Finding the biaxial strain in the (0001) plane that gives Ru (hcp) a target volume per atom

The task is to find the biaxial strain in the (0001) plane at which the volume per atom of Ru (hcp) reaches 14.074 Å³, within 0.030 Å³. Each run is an EAM calculation in LAMMPS. Runs are available only at the following settings: 0, +0.75, +1.5 and +2.25 %.

A first calculation at +0.75 % gives 13.821 Å³. The result is too low, and because stretching a crystal usually gives it more volume, the search moves to +2.25 %. This run gives 14.241 Å³.

A straight line through the last two runs reaches the target at about +1.65 %. The nearest available setting is +1.5 %, which gives 14.077 Å³. The target of 14.074 Å³ is met within the tolerance after three runs.

The complete sequence of runs, as performed, is given in the table that follows.

| strain (%) | volume per atom (Å³) |
|---|---|
| 0.75 | 13.821 |
| 2.25 | 14.241 |
| 1.5 | 14.077 |